Which share of Zr replaced by Nb gives ZrC (rock salt) a density of states near the Fermi level of 0.31 states/eV per atom, within 0.01 states/eV per atom? To find out, we calculate the density of states near the Fermi level with PBE in ABINIT 10.8.3 at several settings. The choice is restricted to 0, 33.3, 66.7 and 100 %, since these are the only settings at which a run can be made.

The search opens with a run at 0 %, which gives 0.16 states/eV per atom. Starting at an end of the range gave a value that was too low. That leaves a single direction to search in, and the next choice is 66.7 %. It yields 0.33 states/eV per atom.

The target is caught between 0 % and 66.7 %. A run at 33.3 %, in between, gives 0.27 states/eV per atom. No available setting meets the tolerance. The neighbours 33.3 % and 66.7 % bracket 0.31 states/eV per atom, yet both miss it by too much. The best we can offer is 66.7 %, which gives 0.33 states/eV per atom. Interpolating linearly between them puts the target at roughly 56 %.